**Finding the biaxial strain in the (001) plane that gives Ge2SnO6 (C2) the wanted density**

At which biaxial strain in the (001) plane does the density of Ge2SnO6 (C2) reach 4.389 g/cm³, within 0.020 g/cm³? To answer this, we ran r2SCAN calculations in GPAW. The available runs cover -2.4, -1.2, 0, +1.2 and +2.4 %, and nothing in between or beyond.

The search begins at 0 %, with a result of 4.535 g/cm³. So far the result is too high. We know that stretching a crystal usually lowers its density, so the search moves to +1.2 %. That run gives 4.455 g/cm³. Going by a straight line through the last two runs, the target should be at about +2.2 %. Running at the nearest setting, +2.4 %, gives 4.377 g/cm³. This hits the target. The setting is +2.4 %, with a value of 4.377 g/cm³, found in three runs.